# Searching crystals of four elements for a crystal of given longitudinal speed of sound

Goal: find, among 10 crystals of four elements, one with a longitudinal speed of sound of 4.285 km/s (±0.200 km/s). Each candidate is calculated in turn with PBE in the unnamed code. The mean nearest-neighbour distance of every candidate is already known from previous calculations:

| candidate | structure | mean nearest-neighbour distance (Å) |
|---|---|---|
| AlGa2In2Sb5 | R3m | 2.738 |
| Sn4TeSe2S5 | Cm | 2.657 |
| CsRb3K2Br6 | Cmmm | 3.552 |
| GaInSbAs | I2_12_12_1 | 2.614 |
| Mg2HfSiO6 | R3 | 1.896 |
| SrCaZr2O6 | Cmmm | 2.192 |
| BaHfTi2O6 | P4/mmm | 2.086 |
| Mg2Zn3CdO6 | C2 | 2.006 |
| Mg2SiSnN4 | I-4 | 1.898 |
| ZrTiPb2O6 | P4mm | 2.042 |

Earlier results for crystals of four elements show that a larger mean nearest-neighbour distance mostly goes with a lower longitudinal speed of sound, which guides the choice here.

First up: Sn4TeSe2S5, giving 3.553 km/s.

Fell short. Next, SrCaZr2O6, whose mean nearest-neighbour distance is smaller at 2.192 Å, gives 7.373 km/s.

By a linear estimate the target needs a mean nearest-neighbour distance of about 2.568 Å. I ran GaInSbAs (2.614 Å), the nearest remaining, and got 3.909 km/s.

Result: nothing found. To reach 4.285 km/s, the crystal would need a mean nearest-neighbour distance in the range 2.192 Å to 2.614 Å, judging by the runs so far and the search rule. None of the candidates not yet tried lies there. The closest was GaInSbAs, with 3.909 km/s.